At what share of Ba replaced by Sr does the density of BaSnO3 (cubic perovskite) reach 6.244 g/cm³, to within 0.050 g/cm³? We answer this with calculations using rigid-ion Morse in LAMMPS. The set of available settings is limited to 0, 25, 75 and 100 %.

The first run, at 0 %, gives 7.191 g/cm³. At the extreme setting the value is too high. With no setting further out to try, the search has to continue on the opposite side, and 75 % is the next candidate. Its result is 6.511 g/cm³. Not far enough yet, so the next run goes further, to 100 %. The result is 6.274 g/cm³. The target of 6.244 g/cm³ is met within the tolerance, and the search ends here.